Our goal: tune the strain along [100] under uniaxial stress until the band gap of MgVO2 (C2/m) comes to 8.57 eV, to within 0.01 eV. Each run is an LC-ωPBE calculation done in the unnamed code. The settings we can run are -1, 0, +1 and +2 %, and those are the only ones available to us.

A first run at 0 % gives 8.65 eV. The value is above the target, and one point doesn't show us the direction. A second run at −1 % gives 8.73 eV. A straight line through the last two runs reaches the target at about +1.0 %. The nearest setting we can use is +1 %, and it gives 8.57 eV. This is close enough to 8.57 eV, and we can stop after three runs.